# Tuning Al2SbAs (P-4m2) to a target minimum direct gap by way of the strain along [100] under uniaxial stress

This search looks for the strain along [100] under uniaxial stress that brings the minimum direct gap of Al2SbAs (P-4m2) to 0.46 eV, within 0.01 eV, using PBEsol in GPAW. We can run at -3, -2, -1 and 0 %, nothing in between.

Starting at 0 %: 0.65 eV. Result too high at the extreme setting used first. Only one side is left to try, starting with -2 %: 0.54 eV. Drawing a straight line through the last two results puts the target near -3.5 %. Next run at -3 %, the nearest available, gives 0.46 eV. The search ends with this run, as the result lies within the tolerance.